Finding the share of P replaced by As that gives Y3ZnTlP4 (P-43m) a chosen lattice parameter a

Suppose we want the lattice parameter a of Y3ZnTlP4 (P-43m) to be 6.479 Å, within 0.008 Å. At which share of P replaced by As does this happen? We find out through calculations with PBE, run in GPAW. Only 0, 25, 50, 75 and 100 % are available as settings for the runs, and any answer must be chosen from among them.

To get started, we calculate at 50 % and obtain 6.561 Å. This is too high, but from a single run we cannot yet tell which way to go, so we make a second run at 75 %. It gives 6.604 Å.

From a linear estimate based on the latest two runs, the target should be reached at about 2 %. We choose 0 % as the nearest setting and obtain 6.479 Å. The result lies within the tolerance, which means the search is finished. Reaching 6.479 Å took three runs.